### Matching a wanted band gap within a set of crystals of space group P1

The task is to find, among 10 crystals of space group P1, a crystal with a band gap of 1.684 eV, within 0.200 eV. We calculate the band gap for one candidate after another, with PBEsol in CP2K.

The following table gives the formation energy for each candidate, as obtained in earlier calculations.

| candidate | formation energy (eV/atom) |
|---|---|
| Mg3ZnIn6Cd6 | −0.0155 |
| AlGaAsN | −0.2914 |
| Si3GeN4O2 | −1.4215 |
| Y2TaNbO8 | −3.2672 |
| Ba4Si3GeO12 | −2.8305 |
| MgZnIn3Cd3 | 0.0223 |
| ScAlGa2In4O12 | −2.0001 |
| Pd5Pt3Se8 | −0.2263 |
| Ni4Bi3AsP4 | −0.1149 |
| TaNbV2O10 | −2.5418 |

To choose among the candidates, we use a trend seen in earlier results for crystals of space group P1: those with a higher formation energy mostly show a smaller band gap.

1. The first candidate is Mg3ZnIn6Cd6, and its band gap comes out as 0.000 eV.
2. We are below the target, and a crystal with a lower formation energy comes next: ScAlGa2In4O12, at −2.0001 eV/atom. Its result is 1.490 eV.

That matches the target of 1.684 eV, so this is the crystal we wanted, and the search is complete after two runs.